## Target in-plane stress for TiCo3 (Cu3Au type): search over biaxial strain in the (110) plane

At which biaxial strain in the (110) plane does the in-plane stress of TiCo3 (Cu3Au type) come to -13.261 GPa, within 1.000 GPa? Calculations with PBEsol in the unnamed plane-wave code are used to answer this. Runs can be performed at -3, -1.5, +1.5 and +3 %, and at no other setting.

Run 1 is made at +1.5 % and gives 5.285 GPa. It is known that more stretching needs more tensile stress. As the value was too high, the search moved to -3 %, and the result was -12.844 GPa. The result agrees with the target of -13.261 GPa within the tolerance, so no further runs were made.